## Finding the strain along [100] under uniaxial stress that gives ScAlN2 (P4/mmm) a chosen transverse strain

The aim here is to find the strain along [100] under uniaxial stress that gives ScAlN2 (P4/mmm) a transverse strain of 0.176 %, within 0.040 %. All runs use RPBE, in VASP 6.6.1. Values can be obtained at -2, -1, +1 and +2 %, but not in between.

Starting at -2 %, the value is 0.374 %.

So far the value is too high. It is known that a crystal that is stretched in one direction usually shrinks across it. The search therefore moves to -1 %, which gives 0.184 %.

This is within the tolerance. The search ends here.